The search varies the biaxial strain in the (001) plane until the volume per atom of TaFeS4 (Cmmm) matches 17.74 Å³ within 0.01 Å³, using SevenNet-l3i5 in SevenNet 0.13.0. Only the settings -0.5, 0, +0.5 and +1 % are available for this search.

The first run, at 0 %, gives 17.59 Å³. The value so far is too low. Since stretching a crystal usually gives it more volume, the search moves to +1 %, which gives 17.74 Å³. This lies within the tolerance, so the search stops here.